Calculations at the PBEsol level in VASP are used here to find at which strain along [110] under uniaxial stress the transverse strain of Fe3NiN (Pm-3m) equals 0.488 %, within 0.050 %. The available settings are -1.5, -0.75, +0.75 and +1.5 %, and runs at settings in between are not possible.

The first run, at +0.75 %, gives −0.241 %. The value so far is too low. Because a crystal that is stretched in one direction usually shrinks across it, the next run uses −1.5 %, which gives 0.478 %. The search is complete after two runs, since the value meets the tolerance.